Question: at which pressure does the volume per atom of NbSn3S8 (P-3m1) reach 20.222 Å³, within 0.050 Å³? The answer is obtained from LDA calculations in VASP 6.6.1. Calculations are available only at 0, 0.5, 1 and 2 GPa.

The search begins at 0.5 GPa with a result of 20.962 Å³.

It is known that pressure lowers the volume per atom. As the value so far is too high, the search continued with 2 GPa. The result was 20.244 Å³. This is within the tolerance of the target, and the search ends.